Among 14 crystals of space group R3m, we are looking for a formation energy of -0.44 eV/atom, within 0.09 eV/atom, calculating one candidate after another with MACE-MPA-0+D3(BJ) in MACE.

Earlier calculations already give the volume per atom of each candidate, listed below.

| candidate | volume per atom (Å³) |
|---|---|
| CsLiTaNbO6 | 13.707 |
| In5Sb2As3 | 31.129 |
| Al7Sb3As4 | 25.082 |
| MgZnTe2 | 30.916 |
| ZrSnPb2O6 | 14.491 |
| Sc2Al2InN5 | 10.348 |
| Li2Mg2CO | 10.932 |
| Zn4TeSe3 | 24.165 |
| ZnHgSeS | 24.346 |
| Ga2In3As3P2 | 25.298 |
| CuSiAsS | 18.598 |
| Mg5Zn3O8 | 9.574 |
| Al6GaAs7 | 22.781 |
| BiSb3Te4Se2 | 30.267 |

Earlier results for crystals of space group R3m show that those with a larger volume per atom mostly have a higher formation energy. We use this to guide the choice.

The first candidate is Mg5Zn3O8, and it gives -2.41 eV/atom. Too low. Going to a larger volume per atom, we tried Ga2In3As3P2 (25.298 Å³) and got -0.21 eV/atom. Drawing a straight line through the two latest results, the target should sit at a volume per atom of roughly 23.654 Å³. Among those left, Zn4TeSe3 is nearest at 24.165 Å³. Its result is -0.59 eV/atom. Since we fell short, the next candidate is Al7Sb3As4, whose volume per atom is larger at 25.082 Å³. It comes out at -0.25 eV/atom. The result is above the target, so the next pick has a smaller volume per atom. That is ZnHgSeS, with 24.346 Å³, and it gives -0.47 eV/atom. This is the one we were looking for, found after five runs.